**A crystal with the wanted effective hole mass among crystals that contain indium**

Task: among 10 crystals that contain indium, locate one whose effective hole mass lies within 0.08 mₑ of 0.54 mₑ. Each candidate gets its own PBE calculation in CP2K. We take structures that were relaxed beforehand with r2SCAN, not with the method of these calculations.

The minimum direct gaps of the candidates come from earlier calculations and are listed below.

| candidate | minimum direct gap (eV) |
|---|---|
| ScInN2 (Pmmn) | 1.93 |
| Al3InO6 (R3) | 3.83 |
| LuScIn2O6 (I-42m) | 1.74 |
| GaInBN3 (P3m1) | 1.00 |
| ZrIn2SnO6 (R32) | 1.55 |
| Rb2KInF6 (Fm-3m) | 5.58 |
| Al2InAs2P (I-4m2) | 1.22 |
| AlGaIn6Se8 (Amm2) | 0.44 |
| Ba4NbInO8 (C2/m) | 2.97 |
| GaIn4P5 (R3m) | 0.47 |

Among crystals that contain indium, a larger minimum direct gap mostly goes with a larger effective hole mass, according to earlier results. The search uses this to pick candidates. Starting candidate AlGaIn6Se8. Result: 0.41 mₑ. That is too low, so we move to a crystal with a larger minimum direct gap: GaIn4P5, at 0.47 eV. It gives 0.13 mₑ. GaIn4P5 breaks the expected trend and moves the value away from the target. We note that the minimum direct gap is not everything and continue. We need a higher value and turn to Al2InAs2P, with a larger minimum direct gap of 1.22 eV. It returns 0.20 mₑ. We need a higher value and turn to ScInN2, with a larger minimum direct gap of 1.93 eV. It returns 0.58 mₑ. ScInN2 yields 0.58 mₑ, close enough to 0.54 mₑ. Done after four runs.